Our aim is to tune the biaxial strain in the (100) plane until the density of Y2PCl3 (P4/mmm) equals 3.348 g/cm³ within 0.009 g/cm³, with every step computed using PBEsol in VASP. In answering it, we can draw only on calculations at -1.5, -0.75, 0, +0.75 and +1.5 %, the settings at which runs are possible.

Starting at +0.75 %, we obtain 3.297 g/cm³. The result up to this point is too low. It is known that stretching a crystal usually lowers its density, so the setting has to be shifted accordingly, and with −0.75 % the calculation gives 3.388 g/cm³.

The linear estimate based on the two most recent runs is about −0.09 %. Since 0 % is the nearest setting available, we calculate there and find 3.342 g/cm³. The result is close enough to the target value of 3.348 g/cm³ to fall within the tolerance, and the search is complete after three runs.